### Tuning the band gap of Sb2S3 (single layer): a search over strain along a shortest lattice vector under uniaxial stress

At which strain along a shortest lattice vector under uniaxial stress does the band gap of Sb2S3 (single layer) come to 1.215 eV, within 0.010 eV? Calculations with PBEsol, run in VASP, are used to find out. Runs can be carried out at -1.6, -0.8, 0, +0.8 and +1.6 %, and nowhere in between.

The initial calculation, at +0.8 %, returns 1.068 eV. As the result is too low and the direction is not yet known, a further run is made at +1.6 %. This gives 1.021 eV.

A straight line through the last two runs reaches the target at about -1.70 %. The nearest available setting is -1.6 %, which gives 1.216 eV. This meets the target within the tolerance, so the search is complete after three runs.